This section describes a search for the number of layers that brings the electron affinity of HfS2 (CdI2 type) to 5.33 eV, within a tolerance of 0.01 eV. All runs used PBEsol in GPAW 26.7.0. All structures were taken from an earlier relaxation with PBE+D3(BJ). Runs could be performed only at 1, 2, 3 and 5 layers.

We started at 3 layers, which gives 5.31 eV.

The value is below the target. Since one run alone cannot tell us which way to go, we tried 5 layers next and obtained 5.33 eV.

This is within the tolerance of the target, and the search ends here.